# The biaxial strain in the (001) plane needed for a target density in AlIr (CsCl type)

Goal: find the biaxial strain in the (001) plane that brings the density of AlIr (CsCl type) to 13.666 g/cm³, give or take 0.006 g/cm³. Method: r2SCAN, code: the unnamed code. The setup allows runs at -1.5, -1, -0.5 and 0 % and at nothing in between.

We start at 0 % and get 13.580 g/cm³.
Our last value was too low, and since stretching a crystal usually lowers its density, we know where to look next. The run at -1 % gives 13.682 g/cm³.
With the target bracketed by the runs at -1 % and 0 %, -0.5 % is the natural next choice. It gives 13.654 g/cm³.
Between the neighbouring settings -1 % and -0.5 % the result passes through 13.666 g/cm³, but neither run lands within the tolerance. The nearest is -0.5 % with 13.654 g/cm³. A straight line between the two results puts the crossing at about -0.71 %. No setting is found.